Our target is a net spin moment per atom of 0.630 μB, with a tolerance of 0.050 μB. The candidates are 8 films that contain iron. We compute their net spin moments per atom one by one with PBE+rVV10L in VASP 6.6.1. Before these calculations, all structures had been relaxed with PBE. We already know the density of states near the Fermi level for every candidate from earlier calculations. They are collected in the following table.

| candidate | crystal structure | film | DOS within 0.2 eV of the Fermi level (states/eV per atom) |
|---|---|---|---|
| AlFe(110) | CsCl type | 10.2 Å | 1.0 |
| Fe2RhRu(110) | – | 8 Å, Rh at the surface | 1.5 |
| FeRu(110) | – | 8 Å, Ru at the surface | 1.5 |
| Fe2RuOs(110) | – | 8 Å, Os at the surface | 1.3 |
| CrFeBP(100) | Pmn2_1 | 6.8 Å | 0.7 |
| Fe2NiRu(110) | – | 8 Å, Ni at the surface | 1.2 |
| Mn3Al5Fe2Ge5(100) | – | 10 Å, Fe at the surface | 0.5 |
| Fe2Co3Pt(100) | – | 8 Å, Pt at the surface | 1.1 |

For films that contain iron, earlier results link the density of states near the Fermi level to the net spin moment per atom. A higher density of states near the Fermi level mostly comes with a larger net spin moment per atom. The search follows this trend.

Step 1: calculate Fe2RhRu(110). The result is 1.799 μB.

The last result lies above the target. We pick AlFe(110), since its density of states near the Fermi level of 1.0 states/eV per atom is lower. Its result is 0.636 μB.

That is close enough to 0.630 μB. This crystal is our answer.